This search covers 11 gallium vacancies. The target is a defect formation energy of 1.9 eV, within 0.2 eV, calculated with PBE in VASP for one candidate at a time. The outward shift of the neighbours of every candidate is known from previous calculations and is tabulated as follows.

\begin{tabular}{lrrr}
\hline
candidate & crystal structure & defect & mean outward shift of neighbours (Å) \\
\hline
Ga3AlN4 & Cm & Ga vacancy (site 3 of 6), cell of 31 atoms & 0.20 \\
AlGa5N6 & Cm & Ga vacancy (site 4 of 5), cell of 35 atoms & 0.20 \\
Al2Ga3InN6 & P3m1 & Ga vacancy (site 2 of 3), cell of 35 atoms & 0.25 \\
Sc2GaInN4 & Cmmm & Ga vacancy, cell of 31 atoms & 0.18 \\
Nb2GaC & P6\_3/mmc & Ga vacancy, cell of 31 atoms & -0.01 \\
MgGa4CdO8 & F-43m & Ga vacancy, cell of 27 atoms & 0.23 \\
Ga3Sb2As & P3m1 & Ga vacancy (next to 4 Sb), cell of 23 atoms & -0.33 \\
Al2Ga3AsP4 & Imm2 & Ga vacancy (next to 2 As and 2 P), cell of 29 atoms & -0.20 \\
LaYAlGaO6 & R3 & Ga vacancy, cell of 39 atoms & 0.12 \\
GaAl3N4 & R-3m & Ga vacancy, cell of 31 atoms & 0.08 \\
MnGa2O4 & spinel & Ga vacancy, cell of 27 atoms & 0.24 \\
\hline
\end{tabular}

For gallium vacancies, previous results indicate that the defect formation energy is mostly higher where the outward shift of the neighbours is larger. Candidates are chosen accordingly.

For the first candidate, the Ga vacancy in LaYAlGaO6, the defect formation energy is found to be 8.5 eV. The result exceeds the target, so the search turns to a smaller outward shift of the neighbours. With the Ga vacancy in Ga3Sb2As, whose outward shift of the neighbours is -0.33 Å, the value is 2.0 eV. This lies within the tolerance of the target, and the crystal is the one looked for. The search ends after two runs.